Tuning the surface energy of Si2GeC (Pmn2_1) by varying the thickness of a film with (100) faces

Using UPET 0.3.1 with PET-MAD-S 1.6, we search for the thickness of a film with (100) faces at which the surface energy of Si2GeC (Pmn2_1) equals 1.00 J/m² within 0.02 J/m². The runs are restricted to 4.9, 6.6, 8.2 and 9.9 Å, and no other settings can be used.

The first run, at 9.9 Å, gives 0.60 J/m². At the extreme setting the value is too low. With no setting further out to try, the search has to continue on the opposite side, and 8.2 Å is the next candidate. Its result is 0.69 J/m². The direction was right but the step too short, so we continue to 6.6 Å, which gives 0.77 J/m². We are getting closer but have not yet reached the target. A run further on, at 4.9 Å, gives 1.01 J/m². The target of 1.00 J/m² is met within the tolerance, and the search ends here.

Below is a summary of all the runs, kept in the order in which they were made.

```
thickness (Å)  surface energy (J/m²)
9.9                             0.60
8.2                             0.69
6.6                             0.77
4.9                             1.01
```